The question addressed is at which pressure the volume per atom of Zr2TiPb3O9 (Cmmm) comes to 12.991 Å³, within 0.040 Å³. It is answered with LDA calculations in CP2K. Only the settings 0, 3, 6 and 12 GPa are available for runs.

A value of 13.206 Å³ results from the initial run at 0 GPa. The value obtained so far is too high. Since pressure lowers the volume per atom, 6 GPa was run next, and 12.791 Å³ was obtained. By linear estimate, the target should be reached at about 3.1 GPa. The next run is therefore made at 3 GPa, which gives 12.990 Å³. With this, 12.991 Å³ is reached within the tolerance, and no further setting is tried.